# Finding the thickness of a film with (001) faces at which Hg (bcc) reaches the wanted minimum direct gap

Using r2SCAN+D3(BJ) in GPAW, we search for the thickness of a film with (001) faces at which the minimum direct gap of Hg (bcc) equals 1.70 eV within 0.05 eV. The crystal structures were relaxed beforehand with PBE. Calculations can be run at 3.8, 5.7, 7.6 and 9.4 Å and at no other settings.

The first run, at 3.8 Å, gives 2.73 eV. Result of the first run: too high, at the end of the range of settings. The search therefore continues on the one remaining side, with 7.6 Å, which gives 1.89 eV. The change went the right way but not far enough. Moving on to 9.4 Å gives 1.73 eV. The result meets the target of 1.70 eV within tolerance, and the search is complete.